# Adjusting the strain along [001] under uniaxial stress to reach a target minimum direct gap in VCu3S4 (P-43m)

The question was at which strain along [001] under uniaxial stress the minimum direct gap of VCu3S4 (P-43m) comes to 1.244 eV, within 0.008 eV. I answered it by calculations with PBEsol in VASP 6.6.1. As it stands, we can compute results at 0, +1.2, +2.4 and +3.6 % and at no other settings.

At +1.2 %, the first calculation gave 1.360 eV.

Since the value was too high and the direction was not yet known, I made a second run at +3.6 %, obtaining 1.242 eV.

With this result the target is met within the tolerance, after two runs.